The Fermi velocity of InBSb2 (P3m1) as a function of the pressure

To find out at which pressure the Fermi velocity of InBSb2 (P3m1) equals 6.860 ×10⁵ m/s to within 0.400 ×10⁵ m/s, a series of PBEsol calculations was run in Quantum ESPRESSO 7.5. Only the settings 0, 1.5, 3, 4.5 and 6 GPa were available for the runs.

At 0 GPa, the first calculation gives 4.920 ×10⁵ m/s.
A value below the target was obtained in the first run, which used a setting at one end of the range. The search is therefore continued on the one remaining side, with 3 GPa. The result is 5.465 ×10⁵ m/s.
The previous step went the right way without getting far enough, and so the next run at 6 GPa, further on, gives 7.760 ×10⁵ m/s.
A straight line through the last two runs reaches the target at about 4.8 GPa, so the next run was made at the nearest available setting, 4.5 GPa, which gives 5.804 ×10⁵ m/s.
Neither 4.5 GPa nor 6 GPa meets the tolerance, although the target of 6.860 ×10⁵ m/s lies between their results and the two settings are neighbours. The closest result is 7.760 ×10⁵ m/s, from 6 GPa. Drawing a straight line between both results gives about 5.3 GPa for the target.